For InP (wurtzite), the strain along [11-20] under uniaxial stress is sought at which the minimum direct gap equals 1.36 eV within a tolerance of 0.01 eV. The calculations are done with HSE06 in the unnamed code. The settings for which runs can be made are limited to -2.4, -1.6, -0.8 and 0 %. Values between or beyond these cannot be calculated.

Starting at −0.8 %, the calculation gives 1.42 eV. The result lies above the target, and one run alone does not indicate the direction of change. A second run at −1.6 % gives 1.39 eV. Taking the last two runs and assuming a straight line, the target is expected near −2.40 %. The nearest possible setting is −2.4 %, and it gives 1.35 eV. This lies within the tolerance of the target value, and no further runs are needed.